This search uses HSE06@PBE in GPAW to calculate the band gap of 11 crystals of three elements, one at a time, until one comes to 1.22 eV within 0.09 eV. Before these calculations, the crystal structures were relaxed with r2SCAN+rVV10.

Each candidate's mean atomic mass is already available. Here they are.

| candidate | mean atomic mass (u) |
|---|---|
| Sn2SeS (Pmc2_1) | 87 |
| MoTe4Br (P-1) | 114 |
| GaBN2 (P3m1) | 27 |
| Ge2SeS (P1) | 64 |
| Pb3TeO6 (Cmcm) | 85 |
| CdH2O2 (P-3m1) | 29 |
| MoTeSe (P6_3mc) | 101 |
| B6AsN5 (R32) | 17 |
| Ge4Se3S (P-1) | 70 |
| AlBN2 (P-6m2) | 16 |
| WMoO6 (Pm) | 47 |

The choice is guided by a trend seen earlier for crystals of three elements: those with a higher mean atomic mass tend to have a smaller band gap. The search opens with Ge4Se3S, and the result is 1.42 eV. The result is above the target. Moving to a higher mean atomic mass, we try Pb3TeO6 (85 u), which gives 2.16 eV. Here the rule of thumb fails: Pb3TeO6 lands further from the target. Mean atomic mass is clearly only part of the picture. The search continues. Since the value exceeded the target, MoTe4Br was chosen for its higher mean atomic mass of 114 u. Its result was 1.21 eV. This is the crystal we were looking for, found after three runs.